Calculations with PBE in SIESTA are used to identify which of 13 crystals that contain cobalt reaches a formation energy of 0.176 eV/atom, within 0.030 eV/atom, by taking the candidates one at a time. For each candidate, the mean atomic mass is known in advance, as shown in the following table.

| candidate | structure | mean atomic mass (u) |
|---|---|---|
| MnFe3Co2Ni2 | Fmmm | 57.2 |
| Co3PtSi4 | R3 | 60.5 |
| TiAl2CoNi2 | Amm2 | 46.4 |
| CoPt | WC type | 127.0 |
| CoPd3Ge2 | Amm2 | 87.2 |
| VCo4Si10 | I4/mmm | 37.8 |
| NbAlCoRu | P4mm | 70.0 |
| CoSbO4 | I-4m2 | 40.8 |
| CoPd | Imma | 82.7 |
| MnFeCo3Ni3 | P-4m2 | 58.0 |
| Ti3Co3Si2Ge | P-6 | 49.9 |
| Co2CuAuSn2 | P-3m1 | 102.6 |
| CoNi2RuSi8 | Cm | 41.8 |

For crystals that contain cobalt, earlier results suggest that the mean atomic mass and the formation energy tend to rise together: a higher mean atomic mass mostly comes with a higher formation energy. This guides the choice of candidates.

The first candidate is TiAl2CoNi2, and its formation energy comes out as -0.469 eV/atom. The result falls short of the target. We therefore choose CoPd3Ge2, with its higher mean atomic mass of 87.2 u, and the calculation gives -0.082 eV/atom. Since the value lies below the target, we turn to a crystal with a higher mean atomic mass, namely Co2CuAuSn2 with 102.6 u, and obtain 0.178 eV/atom. This is within the tolerance around the target of 0.176 eV/atom, so the crystal sought has been found.